Exercise: find the pressure for which the width of the top valence band of Cd2SnO4 (Pbam) equals 0.59 eV to within 0.01 eV. We use PBEsol, as implemented in the unnamed code. Only the settings -2, 0, 1.5, 3 and 7.5 GPa are available for the calculations.

Start with a run at 0 GPa. This gives 0.50 eV. The value falls short of the target. We do not yet know the direction of change, so a second run is made at -2 GPa. The result is 0.48 eV. From the last two points, a straight line predicts the target at roughly 9.0 GPa. We choose 7.5 GPa, which is closest. The result is 0.59 eV. This is within the tolerance. The search ends here.